Setting the band gap of ZnBeS2 (P3m1) through the strain along [0001] under uniaxial stress

For ZnBeS2 (P3m1), I look for the strain along [0001] under uniaxial stress at which the band gap comes to 3.013 eV, within 0.020 eV, using PBEsol in GPAW 26.7.0 with local orbitals. I can run the calculations at 0, +1, +2 and +3 % and at no other settings.

The first run, at 0 %, gives 3.083 eV. The first run was made at an extreme of the available settings, and the value obtained was too high. Only the settings on one side therefore remain, and +2 % is taken next. It gives 2.910 eV. A straight line through the last two results points to about +0.8 %. I run +1 %, the closest setting available, and it gives 3.023 eV. This meets the target 3.013 eV within the tolerance, so no further runs are needed.